MACE-MPA-0+D3(BJ) calculations in MACE are used to find the pressure at which AlAgS2 (I-42d) has a density of 4.08 g/cm³, to within 0.01 g/cm³. Only the settings 0, 1, 2 and 3 GPa are open for runs.

Starting at 0 GPa, the result is 3.96 g/cm³.

So far the result is too low. Because pressure raises the density, the search moves to 1 GPa. The result there is 4.02 g/cm³.

Drawing a straight line through the last two results gives about 2.0 GPa. 2 GPa is the nearest setting and yields 4.08 g/cm³.

This is within the tolerance, so the search ends.

The table gives every run in the order it was carried out.

```
pressure (GPa)  density (g/cm³)
0                          3.96
1                          4.02
2                          4.08
```